Solving for pressure: the volume per atom of BaSnO3 (R-3)

We look for the pressure that brings the volume per atom of BaSnO3 (R-3) to 14.87 Å³ within 0.09 Å³, using rigid-ion Morse in LAMMPS. Only 0, 5, 10 and 15 GPa are available as settings for the runs.

The search begins at 0 GPa, which gives 16.20 Å³.

The current result is too high. We use the fact that pressure lowers the volume per atom and choose 10 GPa as the next setting. This run gives 14.92 Å³.

This meets the target: at 10 GPa, the value is 14.92 Å³, close enough to 14.87 Å³ after two runs.